This search looks for the strain along [110] under uniaxial stress at which SrCaZrTiO6 (P4/n) has a mean nearest-neighbour distance of 2.1006 Å, within 0.0005 Å. Each run uses PET-OMat-S in UPET. Runs are available only at -2.4, -1.2, 0, +1.2 and +2.4 %.

The first setting is -2.4 %. It gives 2.0908 Å. The last result was too low. The next setting was chosen on the side indicated by a known effect. That effect is that stretching a crystal usually moves its atoms apart. With 0 %, the value is 2.0960 Å.

From a straight line through the last two runs, the target lies at about +2.1 %. At +2.4 %, the nearest setting, the result is 2.1005 Å. This is within the tolerance of the target, so the search stops.